Finding a target longitudinal speed of sound among crystals that contain sulfur

The task is to find, among 10 crystals that contain sulfur, one with a longitudinal speed of sound of 3.884 km/s, to within 0.090 km/s. Each candidate is calculated separately with SevenNet-0 in SevenNet.

The mean atomic mass of each candidate is already known and is listed in the table below.

| candidate | structure | mean atomic mass (u) |
|---|---|---|
| MgZn6CdS8 | P-42m | 49 |
| AlGaCdS4 | P2 | 48 |
| K2Al2SO3 | R-3m | 27 |
| CdPbSeS | R3m | 108 |
| Ge6SeS5 | P2/m | 56 |
| Ti2Pb2SO5 | Amm2 | 62 |
| Rb2Al2SO3 | R-3m | 38 |
| Ti4SN4O | Cm | 30 |
| ZnCd2TeSeS | Pmn2_1 | 88 |
| Mg7HgTe2S6 | P3m1 | 51 |

To choose among the candidates, we use what earlier results for crystals that contain sulfur show: a higher mean atomic mass mostly comes with a lower longitudinal speed of sound.

First calculated is CdPbSeS, and the result is 3.353 km/s.

Because this is too low, we try Ti2Pb2SO5, which has a lower mean atomic mass (62 u), and obtain 3.943 km/s.

That is within the tolerance of the target, and this crystal is the one we wanted.